**Finding a wanted density among crystals that contain silicon**

The search covers 9 crystals that contain silicon. The goal is a density of 5.5 g/cm³ within 0.3 g/cm³, calculated for each candidate in turn with r2SCAN in VASP 6.6.1. Here is the known mean atomic mass of each candidate.

```
candidate,structure,mean atomic mass (u)
HfTiMo2Si4,Pmm2,66
Cd2SiH2O5,Imm2,33
Pt6Si2Ge,Cmcm,144
CoNi2Pt3Si3,I-4m2,94
TiWSi2,Pmm2,72
Si6GeSn,P-42m,45
HfTi2V2Si3,Pmmm,58
Lu2Pd2Si,P4/mbm,118
NiPdSi,half-Heusler,64
```

The choice follows a trend from earlier results for crystals that contain silicon. Where the mean atomic mass is higher, the density is mostly higher as well.

1. The search begins with HfTiMo2Si4. The calculation yields a density of 7.1 g/cm³.
2. Since the value exceeds the target, Si6GeSn comes next, with a lower mean atomic mass of 45 u. It gives 3.4 g/cm³.
3. Joining the last two results by a straight line, you expect the target at a mean atomic mass of about 57 u. You pick HfTi2V2Si3, at 58 u, and get 6.5 g/cm³.

After three runs, the search stops. The results and the search rule put the mean atomic mass of the wanted crystal between 45 u and 58 u. No untried candidate falls in this window, so the search returns no crystal. Of all results, HfTi2V2Si3 comes closest, with 6.5 g/cm³.